Which of 9 crystals of space group P4/mmm that contain niobium has an elastic constant C33 of 303 GPa, within 10 GPa? We calculate the elastic constant C33 with LDA in GPAW, one candidate at a time.

From earlier calculations, we already know the formation energy of each candidate. The table below lists these values.

| candidate | formation energy (eV/atom) |
|---|---|
| NbW3 | -0.068 |
| NbRhIr2 | -0.604 |
| Ta3Nb | 0.000 |
| NbCo2Rh | -0.347 |
| NbRh | -0.438 |
| NbMo3 | -0.090 |
| TaNbC2 | -0.682 |
| HfNbN2 | -1.785 |
| NbIr | -0.535 |

We can use what earlier results tell us about crystals of space group P4/mmm that contain niobium. In these, the ones with a higher formation energy mostly have a lower elastic constant C33, and this steers the search.

First up is NbMo3. Its elastic constant C33 is 478 GPa. That is too high, so next we take a crystal with a higher formation energy: Ta3Nb, whose formation energy is 0.000 eV/atom. It gives 297 GPa. This crystal matches the target of 303 GPa, so the search ends after two runs.